## Finding the thickness of a film with (010) faces that gives AlBN2 (Cm) a target surface energy

The aim was a surface energy of 2.1 J/m² for AlBN2 (Cm), to within 0.1 J/m², by adjusting the thickness of a film with (010) faces. The calculations used PBEsol in ABINIT. It should be said that the calculations are restricted to 4.1, 5.4, 6.8 and 8.2 Å.

At 5.4 Å, the calculation gives 1.7 J/m². This falls short of the target. To find out which direction raises it, a second run at 6.8 Å was made, giving 1.6 J/m².

That moved away from the target. Going in the opposite direction, to 4.1 Å, gave 2.1 J/m². This meets the target within the tolerance. The search is complete after three runs.